Our aim was to tune the pressure until the lattice parameter c of MgGeO3 (R-3) came within 0.020 Å of 13.656 Å. All runs were done in ABINIT with PBEsol. The calculations could be done at 0, 4, 8 and 12 GPa only.

We started at 0 GPa and got 13.786 Å. Since pressure usually shortens the lattice parameters and our value was too high, it made sense to try 4 GPa next. That run gave 13.654 Å.

That is within the tolerance, so the search stops here. An interpolation between the runs puts the exact value of 13.656 Å at about 3.94 GPa.